The goal is the pressure at which CsKICl (P4/mmm) has a band gap of 3.97 eV, to within 0.01 eV. Each run uses PBEsol in GPAW 26.7.0. Only 0, 0.5, 1 and 2 GPa are open to calculation.

The first setting tried is 0 GPa. It yields 3.95 eV.

The result is too low, and the first run sat at the edge of the range. So only one direction is left. Running 0.5 GPa gives 3.98 eV.

That is within the tolerance, so no further run is needed. Total: two runs.

An interpolation between runs puts exactly 3.97 eV at about 0.333 GPa.